## Candidates among crystals that contain lanthanum with a prescribed minimum direct gap

Which of 12 crystals that contain lanthanum has a minimum direct gap of 0.815 eV, within 0.100 eV? The minimum direct gap is calculated for one candidate at a time, with PBEsol in SIESTA. Earlier calculations provide the volume per atom of every candidate. The values are shown below.

```
candidate	structure	volume per atom (Å³)
Ba2LaTaO6	Pmm2	17.7
LaGaAu2O4	C2/m	15.5
LaAlAu2O4	C2/m	14.9
La2MgSiO6	R-3	11.0
LaScAl2O6	Imm2	10.3
CsLaS2	R-3m	31.6
RbLaAsCl	R3m	32.9
LaAl2BiO6	R32	10.8
LaNiBi	half-Heusler	24.2
KLaS2	R-3m	28.3
RbLaO2	R-3m	19.2
La2AlGaO6	R-3	11.3
```

A trend known from earlier results for crystals that contain lanthanum was used: a larger volume per atom mostly goes with a smaller minimum direct gap. The first candidate is LaAl2BiO6, and its minimum direct gap comes out as 2.783 eV. Since the value is too high, a candidate with a larger volume per atom is chosen. LaNiBi (24.2 Å³) gives 0.861 eV. LaNiBi meets the target with 0.861 eV, after two runs.